# Finding a wanted density among crystals that contain ruthenium

I used PBE in VASP to find which of 11 crystals that contain ruthenium reaches a density of 5.8 g/cm³. The tolerance was 0.3 g/cm³, and each run covered one candidate.

Below is the mean atomic mass of each candidate, known before the search.

```
candidate           mean atomic mass (u)
Cu3Ru (R-3m)                          73
Sr2TiRuO6 (P4/mcc)                    42
AlCuRuW (Pmmm)                        94
CaRu2P2 (I4/mmm)                      61
Co3Cu5Ru2 (P-6m2)                     70
Al5Ru (R-3c)                          39
Ti3Al3Ru2 (Pmm2)                      53
AlAgRuW (F-43m)                      105
Hf2RuN3 (P-3m1)                       83
Al9Ru2 (P2_1/c)                       40
NiRu2Mo (P-6m2)                       89
```

I went by a trend seen in earlier results for crystals that contain ruthenium. Those with a higher mean atomic mass mostly have a higher density.

The search began with Cu3Ru. That gives 9.6 g/cm³. The result is above the target. I moved to a crystal with a lower mean atomic mass, Sr2TiRuO6 with 42 u. It comes out at 5.7 g/cm³. So this is the crystal that meets 5.8 g/cm³.